We look for a crystal among 10 single layers with an effective electron mass of 0.334 mₑ. A result within 0.030 mₑ counts. Each candidate is calculated on its own with PBE+D3(BJ) in the unnamed code. Below is the minimum direct gap of each candidate. These numbers are from earlier calculations.

```
candidate   minimum direct gap (eV)
In2TeSe                       1.155
W4S3O5                        1.812
Zr2HfSe6                      1.188
PbI2                          2.926
GaSe                          2.151
Sb2Te3                        0.977
HfPt2S6                       1.403
Nb2O5                         2.896
Bi3SbTe5Se                    1.149
In2Se3                        1.331
```

For single layers, earlier results show that the minimum direct gap and the effective electron mass mostly rise together. So a larger minimum direct gap points to a larger effective electron mass. I chose candidates with this in mind.

1. Our first candidate is In2TeSe, with a calculated effective electron mass of 0.176 mₑ.
2. Since the result is too low, we look for a larger minimum direct gap. W4S3O5 has 1.812 eV. Its result is 0.389 mₑ.
3. Since the result is too high, we look for a smaller minimum direct gap. HfPt2S6 has 1.403 eV. Its result is 0.811 mₑ.
4. With HfPt2S6, we got further from the target. This does not fit the rule of thumb. The minimum direct gap is only part of the story. The search continues. Since the result is too high, we look for a smaller minimum direct gap. Zr2HfSe6 has 1.188 eV. Its result is 0.335 mₑ.

That matches the target of 0.334 mₑ within the tolerance. The search ends with this crystal.